Finding the biaxial strain in the (001) plane at which ZnS (zinc blende) reaches a target strain normal to the plane

At which biaxial strain in the (001) plane the strain normal to the plane of ZnS (zinc blende) comes to −3.5 %, within 0.3 %, is settled here by calculations with PET-OMat-S in UPET. Only the settings -3, -1.5, +1.5 and +3 % were available for the runs.

With −3 % as the first setting, the result is 3.3 %. It is known that a crystal that is stretched in a plane usually gets thinner across it. With the present value too high, the next run therefore uses +1.5 %, which yields −1.7 %. Drawing a straight line through the last two results puts the target at about +3.1 %, so the next run is at +3 %, the nearest setting available. It gives −3.5 %. The run at +3 %, with −3.5 %, meets the target of −3.5 %. In all, three runs were needed.